Using PBE in SIESTA 5.4.2, I searched for the biaxial strain in the (001) plane at which NiGe (Pnma) has a volume per atom of 13.75 Å³, within 0.02 Å³. As for the grid, it covers -0.75, 0, +0.75 and +1.5 % and nothing in between, since no other settings could be run.

Starting at 0 %, the result is 13.87 Å³.

Here the physics helps: stretching a crystal usually gives it more volume. With the current value too high, the search moves to -0.75 %, giving 13.75 Å³.

That is within tolerance of the target, so the search stops here.